For CoRu3 (Imm2), the volume per atom depends on strain along [010] under uniaxial stress. The aim is a value of 12.44 Å³, within 0.02 Å³. The calculations are done with PBEsol in VASP. The settings at which a calculation may be performed are restricted to -3, -1.5, 0, +1.5 and +3 %.

Start at −1.5 %. The result is 12.49 Å³. So far the result was too high. It is known that stretching a crystal usually gives it more volume. That pointed to −3 % as the next setting. The run gave 12.41 Å³. Between −3 % and −1.5 % there is no other setting. The target, 12.44 Å³, falls between their results. Neither is close enough. The best result is 12.41 Å³, from −3 %. Interpolating linearly gives an estimate of about −2.4 %.